The question is at which pressure the lattice parameter a of Ni3B (Pnma) reaches 5.07 Å, within 0.01 Å. I approached it with PBEsol calculations in VASP. Please keep in mind that only 0, 3, 6 and 12 GPa can be computed. Intermediate settings are not accessible.

At 0 GPa, the calculation gives 5.14 Å. At this point the result is too high. It is known that pressure usually shortens the lattice parameters, so the search moves to 3 GPa. This gives 5.12 Å. A straight line through the last two runs reaches the target at about 10.5 GPa. The nearest available setting is 12 GPa, which gave 5.07 Å. This lies within the tolerance, so the search ends here.